Search over share of Sc replaced by In for a chosen density of YSc2N3 (Cmcm)

Question: at which share of Sc replaced by In does the density of YSc2N3 (Cmcm) reach 4.1 g/cm³, within 0.1 g/cm³? I answer it with PBE calculations in the unnamed plane-wave code. My calculations are restricted to 0, 25, 50, 75 and 100 %, so the answer has to come from those runs.

Starting point: 100 %, giving 6.3 g/cm³. The first run already sat at an end of the available settings and gave a value that is too high. Only one direction is left to try. I took 75 %, which gives 5.8 g/cm³. The value moved toward the target without reaching it, so I continue to 50 % and get 5.2 g/cm³. Drawing a straight line through the last two results, I expect the target near 4 %. I run the closest setting, 0 %, and get 4.1 g/cm³. That is within the tolerance, so I stop here after four runs.

I list the runs above again in the table, in the order in which they were made.

```
share replaced (%)	density (g/cm³)
100	6.3
75	5.8
50	5.2
0	4.1
```